## The effective electron mass of crystals that contain cadmium and the search for a target value

Which of 11 crystals that contain cadmium has an effective electron mass of 0.27 mₑ, within 0.01 mₑ? This is found by calculations with TASK in GPAW, one candidate at a time. Relaxation of the structures was done beforehand, with r2SCAN. The band gap of each candidate is known from earlier calculations. The values are listed below.

| candidate | band gap (eV) |
|---|---|
| ZnCdSn2As4 (I-4) | 0.565 |
| CdCuAgSnSe4 (I-4) | 0.373 |
| CdP2 (P2_1/c) | 1.211 |
| ZnCd4Se2S3 (Imm2) | 2.179 |
| Ga2CdGeAs4 (I-42m) | 0.932 |
| Zn2CdTeSe2 (P3m1) | 1.134 |
| Cd4Te2SeS (Pm) | 1.369 |
| Ga2CdSnAs4 (I-42m) | 0.711 |
| Mg2ZnCd2Se2S3 (Cm) | 3.217 |
| MgHfCdGeO6 (R3) | 4.695 |
| CdHg2Se2S (Imm2) | 0.654 |

Earlier results for crystals that contain cadmium show that those with a larger band gap mostly have a larger effective electron mass. This is used to guide the choice.

The first candidate is ZnCd4Se2S3. Its effective electron mass comes out as 0.19 mₑ. The result is too low. A larger band gap is therefore sought. Mg2ZnCd2Se2S3 is chosen (3.217 eV), and it gives 0.26 mₑ. The crystal sought has therefore been found.